The task is to find which of 10 crystals that contain nitrogen has a volume per atom of 10.509 Å³, within 0.200 Å³. For this, the volume per atom of one candidate after another is calculated with CHGNet 0.3.0+D3(BJ), using the chgnet package.

The table below gives the known mean atomic mass of all candidates.

<table>
<tr><th>candidate</th><th>mean atomic mass (u)</th></tr>
<tr><td>AlGa2N3 (P3m1)</td><td>35</td></tr>
<tr><td>Sn3N4 (P6_3/m)</td><td>59</td></tr>
<tr><td>Si3N4 (P6_3/m)</td><td>20</td></tr>
<tr><td>MgMoN2 (P6_3/mmc)</td><td>37</td></tr>
<tr><td>AlBN2 (Pmc2_1)</td><td>16</td></tr>
<tr><td>Ge3N4 (P6_3/m)</td><td>39</td></tr>
<tr><td>GaIn3N4 (Pm)</td><td>59</td></tr>
<tr><td>ZnGeN2 (Pna2_1)</td><td>42</td></tr>
<tr><td>Sc3In5N8 (Cmm2)</td><td>51</td></tr>
<tr><td>YSc2InN4 (I-4m2)</td><td>44</td></tr>
</table>

From earlier results it is known that, for crystals that contain nitrogen, the volume per atom is mostly larger when the mean atomic mass is higher. This rule, which is limited to crystals that contain nitrogen, is followed here.

The first candidate is YSc2InN4, for which a volume per atom of 12.406 Å³ is obtained. A lower mean atomic mass should bring the value down, so AlGa2N3 is chosen, with 35 u. Its result is 11.095 Å³. The value is too high. The next candidate is therefore Si3N4, whose mean atomic mass of 20 u is lower, and 10.429 Å³ is found for it. With this crystal the target is reached, so no further candidates need to be calculated.